Reaching a target volume per atom in YAgTe2 (P-42_1m) by adjusting the strain along [110] under uniaxial stress

We seek the strain along [110] under uniaxial stress at which YAgTe2 (P-42_1m) has a volume per atom of 30.102 Å³, to within 0.030 Å³. The answer comes from MACE-MPA-0 calculations run in MACE. Calculations are available only at -2, -1, 0 and +1 %.

A first run at -1 % gives 29.758 Å³.
The value so far is too low. It is known that stretching a crystal usually gives it more volume. The next run therefore uses 0 %, which gives 29.928 Å³.
Fitting a straight line through the last two runs suggests about +1.0 %. At +1 %, the nearest available setting, the value is 30.100 Å³.
This meets the target of 30.102 Å³ within the tolerance. Three runs were needed in total.

The table below lists all runs described above. They appear in the order in which they were made.

| strain (%) | volume per atom (Å³) |
|---|---|
| -1 | 29.758 |
| 0 | 29.928 |
| 1 | 30.100 |